Which of 14 crystals that contain sulfur has a minimum direct gap of 0.994 eV, within 0.070 eV? We calculate the minimum direct gap one candidate at a time with PBE in GPAW. The crystal structures were relaxed beforehand with PBEsol.

We already have the mean atomic mass for all candidates, as listed below.

| candidate | structure | mean atomic mass (u) |
|---|---|---|
| Zn2CdHgS4 | P3m1 | 71.50 |
| CdSnS2 | R-3m | 73.81 |
| GeSnS4 | I-4 | 53.26 |
| Al2GaInS6 | R3 | 43.09 |
| RbScS2 | R-3m | 48.64 |
| MgZnS2 | R3m | 38.45 |
| Ti2SN2 | Cmc2_1 | 31.16 |
| GaInS3 | R32 | 56.14 |
| HfTiS4 | P-4m2 | 59.10 |
| CaZr2PbS6 | Pmm2 | 62.21 |
| Mg4TeSe2S | Pmm2 | 51.85 |
| In2S3 | R-3c | 65.16 |
| Mg4TeSeS2 | P3m1 | 45.99 |
| AlBiS3 | R3c | 66.43 |

We let earlier results for crystals that contain sulfur guide the choice. In those, the ones with a higher mean atomic mass mostly have a smaller minimum direct gap.

The first candidate is MgZnS2, with a minimum direct gap of 2.500 eV.

With the result above the target, the next choice is AlBiS3, which has a higher mean atomic mass of 66.43 u. Its result is 1.767 eV.

We need to come down, so we try a higher mean atomic mass: CdSnS2 at 73.81 u, which gives 0.700 eV.

Linear estimate from the last two results: a mean atomic mass of about 71.78 u. The nearest remaining candidate is Zn2CdHgS4, with 71.50 u, and it gives 0.818 eV.

This search ends without a hit. The guiding rule, together with the four runs made, suggests a mean atomic mass somewhere from 66.43 u to 71.50 u, yet every candidate left to try sits outside that range. The nearest value came from Zn2CdHgS4, at 0.818 eV.